**Among crystals of three elements, a crystal with a given minimum direct gap**

To find which of 11 crystals of three elements reaches a minimum direct gap of 0.6 eV within 0.1 eV, calculations with r2SCANh in the unnamed code are made candidate by candidate. All structures had first been relaxed with PBE.

Listed below is the mean atomic mass of every candidate, which is known in advance.

<table>
<tr><th>candidate</th><th>structure</th><th>mean atomic mass (u)</th></tr>
<tr><td>Sr3SiSe</td><td>P3m1</td><td>73.98</td></tr>
<tr><td>NaAuTe</td><td>P4/nmm</td><td>115.85</td></tr>
<tr><td>Zr2TiO6</td><td>Immm</td><td>36.26</td></tr>
<tr><td>MgSiO3</td><td>R-3</td><td>20.08</td></tr>
<tr><td>NaLiTe</td><td>P4/nmm</td><td>52.51</td></tr>
<tr><td>GaAlN2</td><td>Cm</td><td>31.18</td></tr>
<tr><td>NaCuTe</td><td>P4/nmm</td><td>71.38</td></tr>
<tr><td>NaAgTe</td><td>P4/nmm</td><td>86.15</td></tr>
<tr><td>GaAlP2</td><td>Cm</td><td>39.66</td></tr>
<tr><td>ZnSnO3</td><td>R-3</td><td>46.42</td></tr>
<tr><td>YScN2</td><td>C2</td><td>40.47</td></tr>
</table>

For crystals of three elements, earlier results indicate that the minimum direct gap is mostly smaller where the mean atomic mass is higher. The search uses this as a guide.

To begin with, Zr2TiO6 is calculated and yields 3.0 eV.

Since the result is too high, the next candidate has a higher mean atomic mass. This is NaCuTe, at 71.38 u, and it gives 1.8 eV.

By a linear estimate from the last two results, the target corresponds to a mean atomic mass of about 106.50 u. The closest remaining candidate, NaAuTe at 115.85 u, gives 0.6 eV.

Since this is within the tolerance of the target value, this crystal is the one that was looked for, found after three runs.